We seek the pressure at which AlGaAu2S4 (I-4) has a lattice parameter a of 5.55 Å, within 0.01 Å. The answer comes from PBE calculations in VASP 6.6.1. Only the settings 0, 1.5, 3, 4.5 and 6 GPa are available for runs.

The first run, at 0 GPa, gives 5.67 Å. The current result is too high. Because pressure usually shortens the lattice parameters, the search turned to 1.5 GPa, which gave 5.63 Å. The last two runs suggest, on a straight line, about 4.5 GPa. So the next run is at 4.5 GPa, the nearest setting. It gives 5.57 Å. By a linear estimate from the last two runs, the target lies near 5.5 GPa. The closest setting is 6 GPa. Its result is 5.55 Å. This is within the tolerance, and the search ends.